## Selecting a crystal from films with (11-20) faces by its minimum direct gap

In this section I try to find which of 14 films with (11-20) faces has a minimum direct gap of 1.75 eV to within 0.10 eV, calculating the minimum direct gap of one candidate after another with PBEsol in VASP 6.6.1.

Earlier calculations provide the mean nearest-neighbour distance of all the candidates, and these values are collected in the following table.

```
candidate          crystal structure    film  mean nearest-neighbour distance (Å)
MgBeO2(11-20)                   P3m1  10.5 Å                                 1.68
LiInO2(11-20)                   R-3m   6.4 Å                                 1.99
SnPb4Te4Se(11-20)                R3m   9.1 Å                                 2.96
GaSiO3(11-20)                  P-31m   9.4 Å                                 1.77
ZnHgS2(11-20)                   P3m1   3.9 Å                                 2.30
AlP(11-20)                  wurtzite  15.4 Å                                 2.34
Mg3HgTe2S2(11-20)               P3m1   8.6 Å                                 2.51
Ga4InSbAs4(11-20)                R3m   8.3 Å                                 2.48
In2SbP(11-20)                   P3m1   4.4 Å                                 2.56
Al5SbAs4(11-20)                  R3m   4.1 Å                                 2.43
Cd5Te4Se(11-20)                  R3m   4.5 Å                                 2.69
KBrF6(11-20)                     R-3   3.8 Å                                 1.99
ScAlO3(11-20)                    R3m   8.0 Å                                 1.87
GaIn2Sb2As(11-20)               P3m1   4.4 Å                                 2.61
```

For films with (11-20) faces, earlier results indicate that a larger mean nearest-neighbour distance usually goes together with a smaller minimum direct gap. This helped in deciding which candidate to try. The first calculation was done for MgBeO2(11-20), and the result is 3.52 eV. Because the last result is too high, AlP(11-20) was taken next, as its mean nearest-neighbour distance of 2.34 Å is larger, and the calculation gives 1.76 eV. This meets the target of 1.75 eV within the tolerance, so the search ends with this crystal after two runs.